The question is at which biaxial strain in the (0001) plane the strain normal to the plane of WS2 (P6_3/mmc) reaches -0.38 %, within 0.07 %. This is answered by calculations with GFN1-xTB in tblite. The available settings are limited to -2, -1, +1 and +2 %.

At -2 %, a value of 0.69 % is obtained. The value so far is too high. Since a crystal that is stretched in a plane usually gets thinner across it, the next run uses -1 %, which gives 0.36 %. From a straight line through the two most recent results, the target should be met near +1.2 %. The run was made at +1 %, the nearest possible setting, giving -0.36 %. With this, the tolerance is satisfied and the search was stopped.